## Setting the biaxial strain in the (111) plane to hit a target strain normal to the plane for CsPbBr3 (cubic perovskite)

The question was which biaxial strain in the (111) plane brings the strain normal to the plane of CsPbBr3 (cubic perovskite) to -2.7 %, give or take 0.3 %. I answered it with SCAN runs in VASP 6.6.1. We can only run it at -2, -1, +1 and +2 %.

I began with a run at +1 %. It came out at -1.3 %.

The value is too high. From physics, a crystal that is stretched in a plane usually gets thinner across it. So the next run uses +2 %. The result is -2.6 %.

This lies within the tolerance of the target. The search took two runs.